Runs with PBE+D3(BJ) in GPAW search for the biaxial strain in the (0001) plane that brings the mean nearest-neighbour distance of WMoSeS3 (P3m1) to 2.426 Å, within 0.001 Å. At -1.6, -0.8, 0, +0.8 and +1.6 % a run is possible, and at no other setting.

At -0.8 %, the first result is 2.421 Å. So far the result is too low, and stretching a crystal usually moves its atoms apart. That points to 0 %, which gives 2.426 Å. This lies within the tolerance. Done in two runs.